So here's the problem: for Ni2SiGe (Pmn2_1), what strain along [001] under uniaxial stress gives a volume per atom of 12.80 Å³, to within 0.01 Å³? We'll work it out with PET-OMat-S calculations in UPET. Runs exist for -2.4, -1.2, 0, +1.2 and +2.4 %. Those are the only settings we can pick from.

So first we try +1.2 %. That gives 12.90 Å³. The value so far is too high. We know that stretching a crystal usually gives it more volume, so the next setting should lie on the side that corrects this. That points to 0 %, which gives 12.87 Å³.

A linear estimate from the last two points puts the target near -2.8 %. So we go to -2.4 %, the closest available setting, and get 12.79 Å³. With 12.79 Å³ at -2.4 %, the target is met, after three runs altogether.